# Matching a wanted surface energy within films that contain magnesium

Among 11 films that contain magnesium, one with a surface energy of 0.446 J/m², within 0.060 J/m², is sought. Calculations use SevenNet-l3i5 in SevenNet 0.13.0, for one candidate at a time.

The mean nearest-neighbour distance of each candidate is known from earlier calculations. The values are listed below.

| candidate | crystal structure | film | mean nearest-neighbour distance (Å) |
|---|---|---|---|
| MgZnSe2(10-10) | P6_3mc | 3.5 Å | 2.437 |
| Mg5Te2S3(100) | I-4m2 | 6.4 Å | 2.514 |
| MgCdS2(11-20) | P3m1 | 6.1 Å | 2.439 |
| Mg2ZnO3(010) | C2/m | 9.1 Å | 2.059 |
| MgGa3Ni4(10-10) | R-3m | 3.6 Å | 2.394 |
| MgIn2N2(11-20) | R-3m | 6.7 Å | 2.151 |
| MgHf2O5(001) | Cmcm | 15.5 Å | 1.988 |
| MgFeB4(11-20) | P6/mmm | 4.5 Å | 1.908 |
| ScAlMgO4(11-20) | R3m | 6.5 Å | 1.901 |
| MgIr2Si(110) | Heusler | 8.4 Å | 2.499 |
| MgSiN2(100) | Pna2_1 | 10.6 Å | 1.794 |

The choice follows a trend seen in earlier results for films that contain magnesium. Those with a larger mean nearest-neighbour distance mostly have a lower surface energy.

1. The first candidate is MgHf2O5(001). Its surface energy comes out at 1.576 J/m².
2. The value exceeds the target. A larger mean nearest-neighbour distance is called for. MgIr2Si(110) has 2.499 Å and gives 1.075 J/m².
3. This is too high. So a crystal with a larger mean nearest-neighbour distance is next: Mg5Te2S3(100), with a mean nearest-neighbour distance of 2.514 Å. It gives 0.443 J/m².

This crystal meets the target of 0.446 J/m². No more candidates need testing.